The mean nearest-neighbour distance of Li3Sb (P6_3/mmc) is to be brought to 2.6925 Å, within 0.0070 Å, by choosing the share of Sb replaced by As. Calculations use MACE-MPA-0 in MACE. Only the settings 0, 33.3, 50, 83.3 and 100 % are available for calculation.

At 83.3 %, the first run yields 2.5709 Å. This is below the target. Since one run gives no direction, a second is made at 100 %. The result is 2.5561 Å. The last step went the wrong way. The next run is at 50 %, on the other side, and gives 2.6009 Å. The last step went the right way but not far enough. The next run, further on at 33.3 %, gives 2.6189 Å. The direction was right, but the step was short. At 0 %, further on, the result is 2.6923 Å. The target is met within the tolerance. The search ends with this run.